Selection from crystals of four elements by Debye temperature

Which of 11 crystals of four elements has a Debye temperature of 217.46 K within 10.00 K? To answer this, the Debye temperature was calculated candidate by candidate using PBEsol in the unnamed plane-wave code. Values of the volume per atom from earlier calculations are collected below for all candidates.

| candidate | volume per atom (Å³) |
|---|---|
| Ga3CuP2Te2 (P-4m2) | 23.2 |
| TaAlMoC (P-6m2) | 13.6 |
| Al2GaInSb4 (P-4m2) | 30.3 |
| AlInCdO4 (R3m) | 12.2 |
| SrCaNb2O6 (Fm-3m) | 12.8 |
| CuAuPdSn2 (P3m1) | 18.7 |
| Al5AgWMo (P4/mmm) | 15.2 |
| TaWSiC (P3m1) | 13.0 |
| MgCd5SeS5 (P31m) | 24.9 |
| Ga3In3Sb5As (Cm) | 30.5 |
| Mg2Cd4SeS5 (P3m1) | 24.5 |

Within crystals of four elements, earlier results link a larger volume per atom to a lower Debye temperature in most cases. The candidates were chosen on this basis.

Starting with TaWSiC, the Debye temperature comes out as 429.97 K. The value lies above the target. MgCd5SeS5, whose volume per atom is larger at 24.9 Å³, was calculated next and gives 220.00 K. This crystal is the one sought, and the search ends after two runs.